## The biaxial strain in the (001) plane at which ZrHf2NbN4 (P2/m) reaches a given volume per atom

At what biaxial strain in the (001) plane does the volume per atom of ZrHf2NbN4 (P2/m) come to 11.9 Å³, within 0.1 Å³? This is answered by calculations with PBE, carried out in VASP 6.6.1. Within this data set, results can only be looked up at -2.4, -1.2, 0, +1.2 and +2.4 %.

The first run, at -2.4 %, gives 11.3 Å³. So far the value is too low. It is known that stretching a crystal usually gives it more volume. This points to -1.2 % as the next setting, and the run there gives 11.4 Å³. The last step went the right way but not far enough, so the next run is at +1.2 %, further on. It gives 11.7 Å³. A linear estimate from the last two runs gives about +2.8 %. The next run is therefore at +2.4 %, the nearest available setting, and the result is 11.9 Å³. Since this falls within the tolerance, the search is complete.